# Search among films that contain gallium for a crystal with a given surface energy

Among 12 films that contain gallium, a crystal with a surface energy of 0.41 J/m², within 0.06 J/m², was sought. Candidates were calculated one after another using PET-OMAD-S in UPET 0.3.1. Earlier calculations had already given mean nearest-neighbour distance for every candidate. These values are listed below.

```
candidate         crystal structure    film  mean nearest-neighbour distance (Å)
Ga2BiSb(11-20)                  R3m   6.7 Å                                 2.67
GaAuAsP(11-20)                  R3m   7.8 Å                                 2.35
GaIn2As3(11-20)                P3m1   8.6 Å                                 2.53
GaPd2(001)                     Pnma   3.9 Å                                 2.49
ScGaN2(001)                   Fd-3m   4.4 Å                                 2.11
GaSb(110)               zinc blende  13.0 Å                                 2.64
Al2GaP3(100)                  I-4m2   5.8 Å                                 2.33
Ga4InAs2P3(010)                  Cm   5.9 Å                                 2.38
GaN(110)                zinc blende   4.8 Å                                 1.88
AlGa2AsP2(11-20)               P3m1   7.8 Å                                 2.35
Al2GaInN4(100)                  I-4   6.8 Å                                 1.85
Ga4C3(11-20)                   R-3m   8.4 Å                                 1.98
```

Among films that contain gallium, a larger mean nearest-neighbour distance had mostly gone with a lower surface energy in earlier results, and the choice was guided by this.

1. The first calculation, for GaAuAsP(11-20), gave 0.53 J/m².
2. To bring the value down toward the target, Ga4InAs2P3(010) was taken next for its larger mean nearest-neighbour distance of 2.38 Å. The result was 0.75 J/m².
3. With Ga4InAs2P3(010), the value went the wrong way despite the rule of thumb, so mean nearest-neighbour distance was not the only factor. The search was continued. Since the last result exceeded the target, GaIn2As3(11-20) was tried next, as its mean nearest-neighbour distance of 2.53 Å was larger. It gave 0.51 J/m².
4. The last two results, joined by a straight line, suggested a mean nearest-neighbour distance of about 2.59 Å. The next run was therefore for GaSb(110), at 2.64 Å, and gave 0.52 J/m².
5. The result for GaSb(110) did not follow the rule of thumb and moved away from the target. Mean nearest-neighbour distance was evidently not all that mattered, and further candidates were calculated. Being too high, the value called for a crystal with a larger mean nearest-neighbour distance. Ga2BiSb(11-20), at 2.67 Å, was chosen and gave 0.43 J/m².

With a result within the tolerance around the target of 0.41 J/m², this crystal was taken as the match after five runs.